For EuCO3 (R3m), the lattice parameter a should reach 5.0261 Å, give or take 0.0050 Å. The setting varied is the pressure, and each run uses PET-OMat-S in UPET 0.3.1. Runs are available only at the following settings: 0, 3, 6 and 12 GPa.

At 0 GPa, the starting point, the result is 5.1344 Å. So far the result is too high. It is known that pressure usually shortens the lattice parameters, which points the search toward 6 GPa. That run gives 5.0693 Å. From a straight line through the two latest results, the target should be reached at roughly 10.0 GPa. At 12 GPa, the nearest setting available, the result is 5.0289 Å. That is within the tolerance of the target, so the search ends after three runs in total.